Searching crystals of space group C2/c for a target formation energy

One at a time, 8 crystals of space group C2/c are calculated with r2SCAN+D3(BJ)-ATM in the unnamed plane-wave code until one shows a formation energy of −2.1862 eV/atom, within 0.1000 eV/atom.

Listed below is the mean atomic mass of every candidate, which is known in advance.

| candidate | mean atomic mass (u) |
|---|---|
| YNbO4 | 40.97 |
| Ta2S5 | 74.60 |
| NaMgBO3 | 17.68 |
| NaMgGaO3 | 27.50 |
| LaBiO4 | 68.65 |
| YTaO4 | 55.64 |
| Ta2O5 | 63.13 |
| Ta2Se5 | 108.11 |

Earlier results for crystals of space group C2/c show that those with a higher mean atomic mass mostly have a higher formation energy, which guides the choice among these candidates.

For YNbO4, the first candidate, the result is −3.4942 eV/atom. Next, because the value is too low, comes Ta2S5, whose mean atomic mass of 74.60 u is higher. Its result is −1.0032 eV/atom. Taking a straight line through the last two results, a mean atomic mass of about 58.63 u should meet the target. This makes YTaO4, at 55.64 u, the next choice, and it gives −3.5930 eV/atom. By a linear estimate from the last two results, the target corresponds to a mean atomic mass of about 65.94 u. The closest remaining candidate, LaBiO4 at 68.65 u, gives −2.1921 eV/atom. Since this is within the tolerance of the target value, this crystal is the one that was looked for, found after four runs.